## The electron affinity of InSe (single layer) as a function of biaxial strain in its plane

The question is which biaxial strain in its plane gives InSe (single layer) an electron affinity of 4.861 eV, within 0.020 eV. Runs at several settings with PBE in GPAW answer it. For reference, the available settings are 0, +1, +2 and +3 %, and no others.

The search starts at 0 %, with a result of 4.497 eV. Since the first run already used the outermost setting and fell short, only one side of the range is left to try. With +2 %, the value comes out at 4.732 eV.

The last two points define a straight line that meets the target at about +3.1 %. At +3 %, the closest available setting, the value is 4.849 eV. The result meets the target within the tolerance, which ends the search after three runs.